# Picking out one of the crystals of four elements by its formation energy

Among 12 crystals of four elements, I'm looking for one whose formation energy comes to -0.417 eV/atom, within 0.100 eV/atom. Method: PBE in SIESTA, one candidate per run. Here is the volume per atom for each candidate, taken from earlier calculations.

```
candidate	volume per atom (Å³)
TiTa2CrO8 (Imm2)	11.29
CoNi2RuSi4 (Pm)	12.59
Pd2Pt2Si3Ge (Pm)	15.69
Ca2MgGe2Pb (P-4m2)	28.79
Ca2TiTaO6 (P4/mmm)	12.45
Ca2TiTaO6 (Fm-3m)	12.41
NiH2SeO5 (C2/c)	10.56
Hf4TeSe2S5 (Cm)	25.18
NiAgAu2Sn2 (Cmcm)	19.81
BaTi2PbO6 (P4/mmm)	12.81
NiIrSiGe (Pmn2_1)	14.36
CoAgSiGe (Pmc2_1)	15.39
```

Among crystals of four elements, a larger volume per atom has mostly gone with a higher formation energy in earlier results, so the search uses that as a guide. Candidate 1 is NiAgAu2Sn2, with a formation energy of -0.012 eV/atom. Too high. Going to a smaller volume per atom, I picked CoAgSiGe (15.39 Å³), which gives -0.031 eV/atom. The result is above the target, so the next candidate should have a smaller volume per atom. NiIrSiGe has 14.36 Å³ and comes out at -0.451 eV/atom. That matches the target of -0.417 eV/atom, and the search is done after three runs.